Searching among crystals of space group P6_3mc for a wanted minimum direct gap

Using r2SCAN in GPAW 26.7.0, we calculate the minimum direct gap of one candidate at a time, looking among 11 crystals of space group P6_3mc for one that gives 1.6 eV within 0.2 eV. The following table collects the mean nearest-neighbour distance of each candidate from earlier calculations.

```
candidate  mean nearest-neighbour distance (Å)
KSnP                                      2.83
Al2BN3                                    1.72
ZnHgS2                                    2.39
H4NF                                      1.14
K6ZnS4                                    2.81
RbCdI3                                    3.23
Na6ZnS4                                   2.59
HgZnTe2                                   2.69
ZnS                                       2.33
CdS                                       2.54
Li6ZnS4                                   2.37
```

A useful pattern from earlier results: among crystals of space group P6_3mc, a larger mean nearest-neighbour distance mostly comes with a smaller minimum direct gap. We will use this as a guide. The first candidate is ZnS, and its minimum direct gap comes out as 2.8 eV. We are above the target, so we go to HgZnTe2, whose mean nearest-neighbour distance of 2.69 Å is larger. This gives 0.5 eV. From a linear estimate through the last two points, the target lay near a mean nearest-neighbour distance of 2.52 Å. The nearest candidate left was CdS, with 2.54 Å. Its result was 1.6 eV. This crystal matches the target closely enough, and the search is complete.